# Searching crystals of four elements for a target minimum direct gap

Which of 9 crystals of four elements reaches a minimum direct gap of 3.00 eV, to within 0.10 eV? Candidates are calculated in turn with LDA in GPAW. Structural relaxation preceded these calculations and used PBEsol.

For all candidates, the mean atomic mass is available beforehand:

\begin{tabular}{lr}
\hline
candidate & mean atomic mass (u) \\
\hline
Ba2ZnMoO6 (Fm-3m) & 53.2 \\
AlGa2BN4 (Pm) & 29.2 \\
K4HfCO6 (Imm2) & 36.9 \\
ScGaIn2P4 (P3m1) & 58.5 \\
Cd5HgSeS5 (P3m1) & 83.5 \\
Al2GaInO6 (Cm) & 33.5 \\
LaInTeSe (R3m) & 115.1 \\
AuSbTe2O8 (P2) & 58.5 \\
Mg3Zn2HgO6 (Cm) & 41.7 \\
\hline
\end{tabular}

For crystals of four elements, earlier results link a higher mean atomic mass with a smaller minimum direct gap in most cases, which indicates where to look next.

AuSbTe2O8 comes first and gives 0.65 eV. The next candidate, AlGa2BN4, has a lower mean atomic mass of 29.2 u, chosen because the last result was too low. Its result is 3.05 eV. With this result the crystal sought is found, and no further candidates are examined.